Among 13 crystals that contain selenium, the aim was to find one whose band gap is 0.296 eV, give or take 0.050 eV. Each candidate was calculated in turn with PBE+D3, using Quantum ESPRESSO. Bear in mind that the structures were relaxed with a different method, PBE+D3(BJ), before these runs.

We already have the mean atomic mass for all of them, as listed here.

```
candidate,mean atomic mass (u)
Al4Se3S (P3m1),47.1
Bi2Se (P-3m1),165.6
InSbTe2Se (R3m),114.2
Bi2TeSe (P3m1),156.1
Ga2TeSe (P-3m1),86.5
InBiTeSe2 (R3m),121.9
As2Te2Se (C2/m),96.8
InSe (R3m),96.9
In2Se3 (P-3m1),93.3
GaInSe2 (P6_3mc),85.6
In6TeSe3S2 (Cm),93.1
BiSbSe2 (P3m1),122.2
SeO2 (Pmc2_1),37.0
```

Among crystals that contain selenium, a higher mean atomic mass usually goes with a smaller band gap, at least in earlier results. That steered which candidates I picked.

The first candidate was SeO2, with a band gap of 3.498 eV. Too high, so I moved to a crystal with a higher mean atomic mass, namely Bi2TeSe (156.1 u), which gave 0.000 eV. That is too low, so the next candidate had a lower mean atomic mass: BiSbSe2, at 122.2 u. It gave 0.000 eV. With the result too low, I turned to InSbTe2Se, which has a lower mean atomic mass (114.2 u), and obtained 0.000 eV. Too low, so I moved to a crystal with a lower mean atomic mass, namely InSe (96.9 u), which gave 0.280 eV. So this is the crystal in question, and the search ended after five runs.